### Dependence of the maximum zone-centre phonon frequency without LO shift of Co (hcp) on the biaxial strain in the (0001) plane

The aim is to find the biaxial strain in the (0001) plane at which the maximum zone-centre phonon frequency without LO shift of Co (hcp) reaches 289.3 cm⁻¹, within 3.0 cm⁻¹. Calculations with SevenNet-l3i5 in SevenNet are used to answer this. Calculations are available only at the settings -4.5, -3, -1.5 and 0 %.

The initial run is made at 0 % and gives 234.8 cm⁻¹. The result of the first run, made at an end of the range, is too low. Only settings on one side are left, and -1.5 % comes next, giving 237.1 cm⁻¹. The last run came closer but fell short, so the setting is moved further, to -4.5 %. This gives 287.6 cm⁻¹. The result falls within the tolerance, which ends the search after three runs.